Finding a crystal with a wanted band gap among crystals of three elements

The aim is to find, among 12 crystals of three elements, a crystal whose band gap is 3.01 eV within 0.10 eV. Each candidate is calculated in turn with PBE in GPAW. Before these calculations, all structures had been relaxed with PBEsol.

Already available for each candidate is its mean atomic mass, as follows.

```json
[
  {"candidate": "Ni2P2O7", "structure": "P2_1/c", "mean atomic mass (u)": 26.48},
  {"candidate": "TaVCo4", "structure": "F-43m", "mean atomic mass (u)": 77.94},
  {"candidate": "Al2InN3", "structure": "I-4m2", "mean atomic mass (u)": 35.13},
  {"candidate": "GaSb3As4", "structure": "P3m1", "mean atomic mass (u)": 91.84},
  {"candidate": "ScAlN2", "structure": "R3m", "mean atomic mass (u)": 24.99},
  {"candidate": "Na2PtH4", "structure": "I4/mmm", "mean atomic mass (u)": 35.01},
  {"candidate": "KBiS2", "structure": "P4/mmm", "mean atomic mass (u)": 78.05},
  {"candidate": "Si3CO8", "structure": "P3m1", "mean atomic mass (u)": 18.69},
  {"candidate": "Si2Ge3Pb", "structure": "Cm", "mean atomic mass (u)": 80.21},
  {"candidate": "Cu2PtO2", "structure": "C2/c", "mean atomic mass (u)": 70.83},
  {"candidate": "RbTaO3", "structure": "C2/m", "mean atomic mass (u)": 62.88},
  {"candidate": "Sc2SeO2", "structure": "I4/mmm", "mean atomic mass (u)": 40.18}
]
```

For crystals of three elements, earlier results show that the band gap is mostly smaller when the mean atomic mass is higher, so the next candidate is chosen with that in mind.

1. The search starts with TaVCo4, which gives 0.00 eV.
2. That lies below the target. Choosing a lower mean atomic mass leads to Na2PtH4, at 35.01 u, which gives 2.13 eV.
3. The result is too low. Next is Si3CO8, whose mean atomic mass is lower at 18.69 u, and it gives 5.09 eV.
4. A linear estimate puts the target near a mean atomic mass of 30.16 u, so Ni2P2O7, the nearest remaining at 26.48 u, comes next. The result is 1.18 eV.
5. By a straight line through the last two results, the target lies at a mean atomic mass of roughly 22.83 u. Next is ScAlN2 (24.99 u), with a result of 3.02 eV.

This crystal meets the target within the tolerance, which ends the search.